We look for a crystal among 12 crystals that contain magnesium whose Young's modulus is 89 GPa, to within 3 GPa. Each candidate is calculated separately with MACE-MPA-0, using MACE.

For each candidate, the volume per atom is known from previous calculations, as listed here.

```
candidate	volume per atom (Å³)
MgZn3Si4O12 (C2)	11.625
Mg2Ag5 (C2/m)	18.182
Mg2ZnCd2CuO6 (Cm)	13.602
Mg6TeS5 (P3m1)	24.942
Na4Mg2Se3S (Fmm2)	28.111
LuMgHg2 (Heusler)	22.337
Mg2HfTiO6 (R3)	11.212
Mg3MnZn2O6 (P3m1)	12.518
Mg2CdSnS4 (P4/mmm)	20.762
MgAs2O6 (C2/m)	12.952
SrCaMg2O8 (P-1)	12.009
LiMg2Hg (Heusler)	19.446
```

For crystals that contain magnesium, earlier results indicate that the Young's modulus is mostly lower when the volume per atom is larger. The next candidate is chosen with this in mind.

The first calculation, for MgZn3Si4O12, gives 127 GPa. Since we are above the target, we move to a larger volume per atom. Mg2Ag5, at 18.182 Å³, gives 66 GPa. We are below the target and go to a smaller volume per atom: the calculation for Mg2ZnCd2CuO6, with a volume per atom of 13.602 Å³, yields 78 GPa. Too low. The next candidate should have a smaller volume per atom, so we take SrCaMg2O8, whose volume per atom is 12.009 Å³. Result: 104 GPa. A straight line through the two latest points gives a volume per atom of about 12.928 Å³. The nearest candidate left is MgAs2O6 (12.952 Å³), which gives 90 GPa. That meets the target of 89 GPa, so the search stops with this crystal.